# Locating a given band gap among crystals that contain yttrium

Out of 11 crystals that contain yttrium, the search looks for one with a band gap of 2.08 eV ± 0.20 eV. Each candidate is calculated in turn with PBE in CP2K 2026.2.

Values of mean nearest-neighbour distance from earlier calculations are available for all candidates and are shown here.

| candidate | structure | mean nearest-neighbour distance (Å) |
|---|---|---|
| YTaO4 | C2/c | 1.961 |
| Y2Mg | R32 | 3.443 |
| YCd4SbS4 | P4/mmm | 2.755 |
| YAlO3 | Pnma | 1.988 |
| La2YTaO7 | Cmmm | 2.160 |
| Sr2YSbO6 | Fm-3m | 2.225 |
| LiYSO | P3m1 | 2.201 |
| YSc2GaN4 | P2/m | 2.238 |
| YScTa2Ga4As4 | C222 | 2.723 |
| La2YScO6 | P2_1/c | 2.198 |
| Y2CO | R-3m | 2.473 |

Among crystals that contain yttrium, a larger mean nearest-neighbour distance has mostly gone with a smaller band gap in earlier results, and the search uses this as a guide.

1. The search starts with La2YScO6, which gives 4.46 eV.
2. To bring the result down, a crystal with a larger mean nearest-neighbour distance is chosen, namely YScTa2Ga4As4 at 2.723 Å, and it yields 0.00 eV.
3. The straight line through the two most recent results reaches the target at a mean nearest-neighbour distance of about 2.478 Å. Y2CO, whose mean nearest-neighbour distance of 2.473 Å is nearest, yields 0.00 eV.
4. Since the result is below target, LiYSO is chosen for its smaller mean nearest-neighbour distance of 2.201 Å. It gives 2.19 eV.

The result is close enough to 2.08 eV, so this is the crystal that was looked for. The search took four runs.